### Tuning the strain normal to the plane of CrCuS2 (R3m) through the biaxial strain in the (0001) plane

The aim of this part of the work was to locate the biaxial strain in the (0001) plane for which the strain normal to the plane of CrCuS2 (R3m) equals -1.3 % within a tolerance of 0.1 %. The calculations were carried out with PBEsol in VASP 6.6.1. Since runs are possible only at -2, -1, +1 and +2 %, the answer is restricted to these values.

An initial calculation at +1 % yields -0.7 %.

It is known that a crystal that is stretched in a plane usually gets thinner across it. As the current result was too high, this pointed to +2 % as the next setting, and the run there gave -1.3 %.

The result is thus within the tolerance, and the search concluded after two runs in total.